### Selecting a crystal from films that contain palladium by its maximum atomic spin moment

In this protocol the maximum atomic spin moment of 14 films that contain palladium is calculated one crystal after the other with PBEsol in VASP until one of them reaches 4.0 μB within 0.1 μB. Earlier calculations provide the density of states near the Fermi level for every candidate, and these values are collected in the table below.

```
candidate        crystal structure                     film  DOS within 0.2 eV of the Fermi level (states/eV per atom)
CoPdGe(100)                 P4/nmm                    5.4 Å                                                       1.04
Co3AgPd(001)                     –   8 Å, Ag at the surface                                                       1.12
Co3PdPt2(110)                    –  11 Å, Pd at the surface                                                       1.31
CrPdSb2(10-10)                   –   7 Å, Sb at the surface                                                       0.55
Fe3NiPdPt(010)                Amm2                    5.5 Å                                                       0.93
Mn2AgPdAs2(001)              P-4m2                   19.5 Å                                                       0.50
FeCoPd(110)                   I4mm                    5.8 Å                                                       1.09
Co2Pd7(311)                      –  10 Å, Co at the surface                                                       1.50
Ni5Pd(001)                    P2/m                    6.1 Å                                                       1.91
Fe3Pd(111)              Cu3Au type                    6.4 Å                                                       1.30
FePd(110)                   P4/mmm                    7.6 Å                                                       0.98
Ni2CuPd(001)                     –   9 Å, Cu at the surface                                                       1.47
Fe3CoNiPd(010)                  Cm                    3.6 Å                                                       1.21
Ni3Pd2(100)                   C2/m                   11.0 Å                                                       1.62
```

Since earlier results for films that contain palladium show a smaller maximum atomic spin moment mostly accompanying a higher density of states near the Fermi level, this relation serves as a guide in the search.

We begin with Co3AgPd(001), and the calculation gives 1.8 μB.

Because the last result is too low, we move to Mn2AgPdAs2(001), whose density of states near the Fermi level of 0.50 states/eV per atom is lower. The calculation yields 4.0 μB.

That agrees with the target of 4.0 μB closely enough, so this is the crystal in question, and the search stops.